Among 10 crystals that contain bromine, the question is which has a minimum direct gap of 7.087 eV, within 0.100 eV. To answer it, candidates are calculated in turn with HSE06 in VASP 6.6.1. Previous calculations provide the volume per atom of each candidate. They are listed in the table below.

| candidate | volume per atom (Å³) |
|---|---|
| TlPbBr3 (Pnma) | 35.02 |
| Cs2AgBiBr6 (Fm-3m) | 37.17 |
| BaBr2 (fluorite) | 38.39 |
| Na2InH4BrO4 (P4/nmm) | 13.90 |
| CsPbBr3 (cubic perovskite) | 42.39 |
| TlPbBr3 (R-3c) | 38.96 |
| CsRbPb2Br6 (P4/mmm) | 42.15 |
| CaBr2 (fluorite) | 30.41 |
| TlPbBr3 (cubic perovskite) | 41.36 |
| Li6PBrO5 (F-43m) | 10.90 |

Within crystals that contain bromine, the minimum direct gap has mostly been smaller where the volume per atom is larger, according to earlier results. This rule, limited to crystals that contain bromine, steers the choice of candidates.

We begin with CsPbBr3. Its minimum direct gap comes out as 2.311 eV. The result falls short, and the next choice is Li6PBrO5, whose volume per atom of 10.90 Å³ is smaller. It yields 7.101 eV. With this result the search is complete, and this is the crystal that was looked for.